The aim here is to find the biaxial strain in the (001) plane at which the in-plane stress of NaLaZr2O6 (I-42m) reaches 4.881 GPa, within 0.500 GPa. Calculations with PBE in VASP provide the answer. Runs are available at -2, -1, +1 and +2 % and at no other settings.

The first run, at -1 %, gives -2.784 GPa.
It is known that more stretching needs more tensile stress. Since the value found so far is too low, the search shifts accordingly to +2 %, where the result is 5.032 GPa.
With that, the target of 4.881 GPa is met within the tolerance, and two runs turned out to be enough.
Interpolation suggests that precisely 4.881 GPa corresponds to a setting of about +1.94 %.